For CoNiSiGe (P2_1), the density of states near the Fermi level depends on the biaxial strain in the (001) plane. Runs with rev-vdW-DF2 in VASP 6.6.1 find the biaxial strain in the (001) plane that gives 0.454 states/eV per atom, within 0.004 states/eV per atom. These calculations start from structures relaxed with another method, PBE. Calculations can be done at -2, -1, 0, +1 and +2 % and at no other setting.

At +1 %, the first run gives 0.493 states/eV per atom.

Above the target. One point gives no direction. Second run at +2 %: 0.513 states/eV per atom.

A linear estimate from the last two runs gives about -0.9 %. The run is made at -1 %, the nearest setting. Result: 0.451 states/eV per atom.

This is close enough. The search stops.